The strain along [001] under uniaxial stress is varied until the minimum direct gap of Mg5Zn2O7 (I4/mmm) equals 3.26 eV to within 0.01 eV. Each run is a calculation with PBEsol in SIESTA 5.4.2. The crystal structures used in these calculations had previously been relaxed with PBE. Runs can be carried out at -2.4, -1.2, 0, +1.2 and +2.4 % only.

An initial calculation at 0 % yields 3.13 eV.

As the value is too low and its dependence on the setting is not yet known, the next run is made at +1.2 %, with the result 3.07 eV.

A linear estimate based on the last two results places the target near -2.6 %. The run is made at the closest available setting, -2.4 %, and yields 3.26 eV.

As this lies within the tolerance, the search terminates here.